Using Stillinger-Weber in LAMMPS 22 Jul 2025, we look for the pressure at which the volume per atom of CdSe (zinc blende) equals 26.7 Å³ to within 0.1 Å³. The choice is limited to 0, 1, 2, 3 and 4 GPa. Runs at other settings are not possible.

A first run at 0 GPa yields 27.7 Å³. The result so far is too high, and pressure lowers the volume per atom. On that basis the search continues with 2 GPa, which returns 26.7 Å³. This is within the tolerance, so the search ends here.